Crystals that contain iron: selection of a crystal with a given net spin moment per atom

Among 10 crystals that contain iron, a crystal with a net spin moment per atom of 1.914 μB ± 0.060 μB is sought. Candidates are calculated one after another using Quantum ESPRESSO at the LDA level.

The table below lists the density of states near the Fermi level of the candidates, as determined in earlier calculations.

| candidate | structure | DOS within 0.2 eV of the Fermi level (states/eV per atom) |
|---|---|---|
| Sr2HfFeO6 | Fm-3m | 0.329 |
| FeGe | P6/mmm | 0.850 |
| Fe4CoNiPt2 | R3m | 0.972 |
| FePd | CsCl type | 1.502 |
| MnFeCo6 | P4/mmm | 1.484 |
| Ba2FeCoO6 | Fm-3m | 0.464 |
| Fe4As | Pm-3m | 1.237 |
| FeHgPd2O4 | C2/m | 0.605 |
| Al2Fe4Co | R-3m | 0.803 |
| Ga2Fe4Co | R-3m | 0.829 |

In earlier results for crystals that contain iron, the density of states near the Fermi level and the net spin moment per atom mostly rise together: a higher density of states near the Fermi level goes with a larger net spin moment per atom. This trend is used in selecting the next candidate.

Starting with Ba2FeCoO6, a value of 0.603 μB was obtained.

Being below the target, the result points to a higher density of states near the Fermi level. For Fe4As (density of states near the Fermi level 1.237 states/eV per atom), the calculation gave 1.886 μB.

The target of 1.914 μB is thereby met within the tolerance, and this crystal is identified as the one sought.